## Searching among crystals of space group I4/mmm for a prescribed Young's modulus

Among 10 crystals of space group I4/mmm, we seek one whose Young's modulus is 62.45 GPa within 10.00 GPa, calculating candidates one by one with PET-OMAD-S in UPET. The mean nearest-neighbour distance of every candidate is already known from previous calculations. The values are as follows.

| candidate | mean nearest-neighbour distance (Å) |
|---|---|
| Sc3AlN4 | 2.15 |
| Sn5Te4Se | 3.07 |
| Ti2Ag | 2.80 |
| Sc2InN3 | 2.21 |
| Ba3Lu2S6 | 2.67 |
| Al6Cu2Ru | 2.49 |
| Sc3GaN4 | 2.19 |
| Sc3InN4 | 2.23 |
| CaRh2Ge2 | 2.58 |
| Hf2Au | 2.94 |

The choice is guided by earlier results for crystals of space group I4/mmm, in which the Young's modulus is mostly lower where the mean nearest-neighbour distance is larger.

1. For Sc3GaN4, the first crystal calculated, the Young's modulus is 353.59 GPa.
2. Being too high, the result points towards a larger mean nearest-neighbour distance. The choice falls on Hf2Au (2.94 Å), which gives 114.50 GPa.
3. As the result exceeds the target, the next candidate should have a larger mean nearest-neighbour distance. Sn5Te4Se, with 3.07 Å, yields 56.19 GPa.

The result agrees with the target of 62.45 GPa to within the tolerance, so this crystal is the one required.